For GeBi2Te4 (R-3m), which pressure gives a minimum direct gap of 0.39 eV, within 0.01 eV? We answer this with calculations in FLEUR, using LDA. The calculations use structures that had previously been relaxed with rev-vdW-DF2. Only the settings 0, 1.5, 3 and 4.5 GPa are available for calculation.

Starting at 0 GPa, we obtain 0.46 eV.

With the first setting already at the limit of the range and its result too high, every remaining candidate lies on one side. Next in line is 1.5 GPa, with a result of 0.39 eV. This is within the tolerance of the target, and the search is complete.